The task is to locate the biaxial strain in the (001) plane at which CeGd2O3 (I-4m2) reaches a density of 6.766 g/cm³, with a tolerance of 0.010 g/cm³. Calculations were done with PBE in VASP. Runs are available only at 0, +1, +2 and +3 %.

A first calculation at 0 % returns 6.992 g/cm³. At this stage the value is too high. Given that stretching a crystal usually lowers its density, +1 % is the setting to try. It returns 6.892 g/cm³. On a linear estimate the target lies at about +2.3 %. Running at the nearest available setting, +2 %, yields 6.859 g/cm³. The trend is right but the step was too small, so +3 % was tried next, giving 6.772 g/cm³. Result within tolerance: +3 %, giving 6.772 g/cm³. Runs made: four runs.